At which strain along [11-20] under uniaxial stress does the transverse strain of ZnS (P6_3mc) reach −0.561 %, within 0.060 %? r2SCAN calculations in the unnamed code answer this. The set of possible settings consists of -2, -1, +1 and +2 % and nothing in between.

The search begins at +1 %, which gives −0.292 %. We know that a crystal that is stretched in one direction usually shrinks across it. With the current value too high, this points to +2 %, which yields −0.588 %. That is close enough to the target −0.561 %, and the search ends. It takes two runs in total.